This section searches for the biaxial strain in the (001) plane at which Zr4HfO10 (I4/m) has a strain normal to the plane of −0.589 %, within 0.060 %. The runs use PBEsol in VASP. At present, the runs are limited to -1.5, -0.75, +0.75 and +1.5 %.

A first calculation at −0.75 % yields 0.299 %.

So far the result is too high, and a crystal that is stretched in a plane usually gets thinner across it. This points to +0.75 % as the next setting. It gives −0.283 %.

By a linear estimate from the last two runs, the target lies at about +1.54 %. Running at +1.5 %, the nearest available setting, gives −0.552 %.

This is within the tolerance, so the search ends here.